Task: find the share of Zr replaced by Hf at which the lattice parameter a of Zr2SiC (Pmc2_1) reaches 3.37 Å within 0.01 Å, using MACE-MPA-0 calculations in MACE 0.3.16. Only the settings 0, 25, 50, 75 and 100 % are available for runs.

A first run at 75 % yields 3.29 Å.
The value falls short of the target. A second run at 50 %, to find the direction, gives 3.31 Å.
Not far enough yet. Further on, at 25 %, the result is 3.34 Å.
Still short of the target, so the next run goes further, to 0 %, and gives 3.37 Å.
0 % meets the target with 3.37 Å. Total: four runs.

Each run described so far appears below, first to last.

```
share replaced (%)  a (Å)
75                   3.29
50                   3.31
25                   3.34
0                    3.37
```